The task in this entry is to find, among 15 crystals that contain tin, one whose formation energy is −0.383 eV/atom within 0.090 eV/atom. Each candidate is calculated separately with PBEsol in VASP. Earlier calculations give the following values of volume per atom for the candidates.

| candidate | volume per atom (Å³) |
|---|---|
| Sn4Se3S5 (R3m) | 24.400 |
| TiSnO4 (R-3m) | 10.067 |
| EuPd2Sn2 (P4/nmm) | 21.999 |
| ZnSn3O4 (P-1) | 17.129 |
| Ag3Hg3Sn2 (Pmm2) | 21.123 |
| HfSn3S8 (P-4m2) | 21.810 |
| Ge7Sn (Pmn2_1) | 24.205 |
| SrVSi2Sn2 (Amm2) | 22.267 |
| Hf3SnS8 (R-3m) | 22.472 |
| HfSnSe2S2 (P1) | 21.391 |
| InPd2Sn (P4/mmm) | 17.585 |
| Ta2GeSn (P3m1) | 21.962 |
| Sr2HfSnO6 (P4/m) | 13.386 |
| Cd2GeSnAs4 (Aem2) | 26.717 |
| In2NiAu4Sn (Pmm2) | 19.009 |

Among crystals that contain tin, a larger volume per atom has mostly gone with a higher formation energy in earlier results. I let this guide which candidate to try. I start with Ta2GeSn and obtain 0.458 eV/atom. That is too high, so I turn to a crystal with a smaller volume per atom: InPd2Sn, whose volume per atom is 17.585 Å³. It gives −0.469 eV/atom. With this result the crystal matches the target, and I stop.